At what biaxial strain in the (001) plane does the density of Mg2Zn2TeSe3 (Fmm2) come to 4.17 g/cm³, within 0.01 g/cm³? To answer this, we carried out PBE calculations with VASP 6.6.1. The setting can take only the values -1.5, -0.75, 0, +0.75 and +1.5 %, and no other values were available for the calculations.

The first run, at +0.75 %, gives 4.19 g/cm³. Our value is too high. We know that stretching a crystal usually lowers its density, so the next setting to try is +1.5 %, and it yields 4.17 g/cm³. The result falls within the tolerance, which completes the search after two runs.